**Finding the biaxial strain in the (001) plane that gives Mg4Te3Se (Cm) a target band gap**

Which biaxial strain in the (001) plane brings the band gap of Mg4Te3Se (Cm) to 3.18 eV, within 0.01 eV? The answer is sought with B3LYP in VASP. A relaxation with PBE preceded these calculations and fixed the structures. Calculations are available only at the following settings: -1.5, 0, +1.5 and +3 %.

The first run, at 0 %, gives 3.28 eV. Since the result is too high and one run cannot tell the direction, a second run follows at -1.5 %. It gives 3.29 eV. The direction was wrong. Going to the other side, to +1.5 %, gives 3.17 eV. This lies within the tolerance of the target, so the search ends after three runs.

The table below lists every run described above, in the order in which it was made.

| strain (%) | band gap (eV) |
|---|---|
| 0 | 3.28 |
| -1.5 | 3.29 |
| 1.5 | 3.17 |